**Finding the biaxial strain in the (0001) plane that gives GaIn3Se2S2 (P3m1) a target maximum zone-centre phonon frequency without LO shift**

At which biaxial strain in the (0001) plane does the maximum zone-centre phonon frequency without LO shift of GaIn3Se2S2 (P3m1) reach 306.6 cm⁻¹, within 1.0 cm⁻¹? This is answered here by calculations with r2SCAN+rVV10 in VASP 6.6.1. For reference, the available settings are -3, -2, -1 and 0 %, and no others.

At 0 %, the first calculation yields 293.1 cm⁻¹. Since the first run already used the outermost setting and fell short, only one side of the range is left to try. With -2 %, the value comes out at 306.2 cm⁻¹. This falls within the tolerance, so the search is complete.